Dependence of the volume per atom of AgBi2S3Cl (P2_1/m) on biaxial strain in the (001) plane

At which biaxial strain in the (001) plane does the volume per atom of AgBi2S3Cl (P2_1/m) come to 22.711 Å³, within 0.040 Å³? We answer this with PBEsol calculations in GPAW 26.7.0. Calculations are available only at -2, -1, 0, +1 and +2 %.

At 0 %, the first calculation yields 22.544 Å³.

The value so far is too low. Since stretching a crystal usually gives it more volume, the next run used +1 %, which gave 22.735 Å³.

This value falls within the tolerance, and no further runs are needed.